Our question: which of 9 crystals that contain cobalt has a volume per atom of 21.94 Å³, within 0.09 Å³? We calculate the volume per atom for one candidate at a time, with PET-OMat-S in UPET 0.3.1. Each candidate's mean atomic mass is known in advance. The table gives it:

```
candidate	mean atomic mass (u)
MnAl5Co2AuPt (Pm)	70
FeCo6Pt (P4/mmm)	76
Co2RuO4 (Imma)	40
CoTe2 (Pnnm)	105
ZnCo6P4 (P-6m2)	49
FeCo2 (I4/mmm)	58
Co2NiPt (P4/mmm)	93
CoRu (Cmcm)	80
MnCo2CuGe2 (P-3m1)	64
```

We can use a trend seen in crystals that contain cobalt. Those with a higher mean atomic mass mostly have a larger volume per atom.

We begin with FeCo2. Its calculated volume per atom is 11.19 Å³.

With the result below the target, the search moved to CoTe2, whose mean atomic mass is higher at 105 u, and obtained 21.99 Å³.

This crystal is the one we were looking for.